**A screen of crystals of three elements for a target elastic constant C13**

The search covers 13 crystals of three elements. Its aim is an elastic constant C13 of 227.0 GPa, within 4.0 GPa. Each step is one calculation with PET-OMat-S in UPET 0.3.1. The following table shows the mean nearest-neighbour distance for each candidate. The values come from earlier calculations.

<table>
<tr><th>candidate</th><th>structure</th><th>mean nearest-neighbour distance (Å)</th></tr>
<tr><td>CoNiPt2</td><td>R-3m</td><td>2.6393</td></tr>
<tr><td>Zr2Nb4C3</td><td>P-3m1</td><td>2.2278</td></tr>
<tr><td>Na5BrCl4</td><td>I4/mmm</td><td>2.8338</td></tr>
<tr><td>Al2Co5Cu</td><td>P3m1</td><td>2.4627</td></tr>
<tr><td>VCr2N3</td><td>P-3m1</td><td>2.0468</td></tr>
<tr><td>Al2GaCu2</td><td>P3m1</td><td>2.4830</td></tr>
<tr><td>In2AsP</td><td>R-3m</td><td>2.7962</td></tr>
<tr><td>Ti2AgPt</td><td>P4/mmm</td><td>2.7878</td></tr>
<tr><td>ZrVN2</td><td>P-6m2</td><td>2.1435</td></tr>
<tr><td>ZrNiSi4</td><td>R-3m</td><td>2.3996</td></tr>
<tr><td>Fe4CoNi3</td><td>P4mm</td><td>2.4707</td></tr>
<tr><td>Al3CuPt</td><td>P3m1</td><td>2.4941</td></tr>
<tr><td>FeCo4Ni4</td><td>I4/mmm</td><td>2.4764</td></tr>
</table>

This search draws on earlier results for crystals of three elements. In those, the elastic constant C13 was mostly lower when the mean nearest-neighbour distance was larger. The next candidate is chosen accordingly.

1. Candidate one is FeCo4Ni4. The calculated value is 150.9 GPa.
2. A result that is too low calls for a smaller mean nearest-neighbour distance. The candidate ZrVN2 has 2.1435 Å. It yields 156.2 GPa.
3. The result falls short. Next comes VCr2N3, with a smaller mean nearest-neighbour distance of 2.0468 Å. The calculation gives 227.2 GPa.

The crystal matches the target within the tolerance. No further candidates are needed.